We have 10 films that contain phosphorus and want one whose ionisation energy is 9.31 eV, give or take 0.05 eV. The ionisation energy is calculated with GPAW at the PBE+D3(BJ) level, one crystal at a time. Before these calculations, the crystal structures were relaxed with a different method, PBEsol.

Earlier calculations provide the following values of the band gap for the candidates.

| candidate | crystal structure | film | band gap (eV) |
|---|---|---|---|
| AlInP2(11-20) | R3m | 4.0 Å | 2.1 |
| Al2GaAs2P(11-20) | P3m1 | 7.9 Å | 1.1 |
| AlIn2P3(010) | Imm2 | 12.2 Å | 1.3 |
| Ga3SbAsP(11-20) | P3m1 | 8.1 Å | 0.9 |
| Al2PN(11-20) | R3m | 3.5 Å | 2.7 |
| NaPF6(001) | Fm-3m | 11.7 Å | 7.1 |
| Sb2PClO(100) | P4/nmm | 7.8 Å | 0.5 |
| Ga2AsP(010) | Cm | 11.7 Å | 1.3 |
| AlGa4InAs2P4(010) | Cm | 17.8 Å | 0.8 |
| InP(110) | zinc blende | 12.5 Å | 1.1 |

A helpful pattern from earlier results on films that contain phosphorus is that a larger band gap usually comes with a higher ionisation energy. We follow it when choosing.

The search starts with Ga3SbAsP(11-20), for which we obtain 4.76 eV. We are below the target, so we go to NaPF6(001), whose band gap is larger at 7.1 eV. This gives 9.33 eV. This is close enough, so this crystal is our answer after two runs.